The aim is a crystal with a maximum zone-centre phonon frequency without LO shift of 344 cm⁻¹, within 10 cm⁻¹, chosen from 11 crystals of three elements. Candidates are calculated one by one with LAK in VASP. For every candidate the mean atomic mass is known in advance, as the following table shows.

\begin{tabular}{lr}
\hline
candidate & mean atomic mass (u) \\
\hline
SrHfSe3 (cubic perovskite) & 100.60 \\
SrHfS3 (cubic perovskite) & 72.46 \\
Al2SbAs (P-4m2) & 62.66 \\
Al2SbAs (R3m) & 62.66 \\
HfNiSi (half-Heusler) & 88.42 \\
SrHfO3 (cubic perovskite) & 62.82 \\
SrTiO3 (cubic perovskite) & 36.70 \\
In2AsP (P-4m2) & 83.88 \\
Ca3SbAs (Pmm2) & 63.38 \\
TiPtGe (half-Heusler) & 105.19 \\
Cd2TeSe (P3m1) & 107.85 \\
\hline
\end{tabular}

I rely on a pattern seen earlier for crystals of three elements: those with a higher mean atomic mass mostly show a lower maximum zone-centre phonon frequency without LO shift. To begin, I calculate SrTiO3 and obtain a maximum zone-centre phonon frequency without LO shift of 536 cm⁻¹. The result is too high. The next candidate should have a higher mean atomic mass, so I take SrHfS3, with 72.46 u, and obtain 342 cm⁻¹. That is within the tolerance, so this is the crystal I was looking for.